The question addressed is which strain along [010] under uniaxial stress brings the volume per atom of NiPtSi2 (Pmn2_1) to 13.943 Å³, within 0.004 Å³. Answers are obtained from PBE calculations carried out in VASP 6.6.1. Within this study, a crystal can be evaluated at 0, +0.75, +1.5 and +2.25 % only.

At 0 %, the initial calculation yields 13.882 Å³. The result up to this point is too low. Given that stretching a crystal usually gives it more volume, the setting +0.75 % is examined next. It gives 13.911 Å³. A linear estimate from the two latest runs gives approximately +1.58 %. The nearest available setting is +1.5 %, where the result is 13.941 Å³. The result lies within the tolerance, so the search is concluded.